I am looking for a crystal among 10 crystals of space group Pmmm that contain iodine whose band gap is 0.437 eV, within 0.050 eV. Each candidate is calculated in turn with PBEsol in VASP.

The following table shows the volume per atom of the candidates, as obtained in earlier calculations.

| candidate | volume per atom (Å³) |
|---|---|
| CsSnI2Cl | 40.7 |
| RbPbI2Br | 43.1 |
| CsPbI2Br | 43.9 |
| CsSnI2Br | 42.4 |
| Cs2Pb2I3Cl3 | 42.0 |
| NaZnHI2 | 23.8 |
| Cs2Pb2I2BrCl3 | 40.8 |
| CsPbIBrCl | 41.5 |
| CsGeI2Br | 37.6 |
| TlPbI2Br | 40.7 |

For crystals of space group Pmmm that contain iodine, those whose volume per atom is larger have mostly had a band gap that is larger as well, according to earlier results. That guides which candidate comes next.

The first candidate is Cs2Pb2I3Cl3, and its band gap comes out as 1.334 eV.

The result is above the target. I turn to a crystal with a smaller volume per atom, CsGeI2Br (37.6 Å³), which gives 1.339 eV.

Against the tendency, CsGeI2Br moved the value away from the target. Volume per atom is clearly not all that counts. I continue. Since the value is too high, a smaller volume per atom is needed. NaZnHI2 has 23.8 Å³ and gives 0.417 eV.

That matches the target of 0.437 eV, and the search stops after three runs.